We now ask which of 11 crystals that contain fluorine has a minimum direct gap of 6.97 eV, within 0.20 eV, calculating the minimum direct gap for one candidate at a time with PW91 in GPAW 26.7.0. The crystal structures used here had been relaxed beforehand with PBEsol.

For each candidate the mean atomic mass is already known, as the following table shows.

| candidate | structure | mean atomic mass (u) |
|---|---|---|
| SrCaF4 | R-3m | 33.95 |
| Sr3PbF8 | C2/m | 51.84 |
| Li2PtF6 | P4_2/mnm | 35.88 |
| RbBe2BO3F2 | R32 | 22.26 |
| KMgF3 | cubic perovskite | 24.08 |
| PbF2 | Pnma | 81.73 |
| AlF3 | R-3c | 20.99 |
| TlPF6 | R-3m | 43.67 |
| LuOF | R-3m | 69.99 |
| Sr3CdF8 | C2/m | 43.94 |
| RbLiMgF4 | P4/mmm | 27.53 |

Our choice is guided by earlier results for crystals that contain fluorine, in which a higher mean atomic mass mostly went along with a smaller minimum direct gap.

For the first candidate, Sr3CdF8, the minimum direct gap comes to 5.12 eV. As the last result is too low, we pick AlF3, whose mean atomic mass of 20.99 u is lower, and find 7.84 eV. A straight line through the last two results puts the target at a mean atomic mass of about 28.33 u. Of the crystals left, RbLiMgF4 comes nearest, with 27.53 u, and it gives 5.63 eV. If we draw a straight line through the last two results, the target falls at a mean atomic mass of roughly 23.56 u. The closest remaining candidate is KMgF3, at 24.08 u, which yields 7.53 eV. At this point the search can go no further. The rule we have followed, together with what the calculations have shown, puts the mean atomic mass of the wanted crystal somewhere between 24.08 u and 27.53 u, yet none of the remaining candidates lies there. Of everything computed in the four runs, the value for KMgF3 came closest, at 7.53 eV.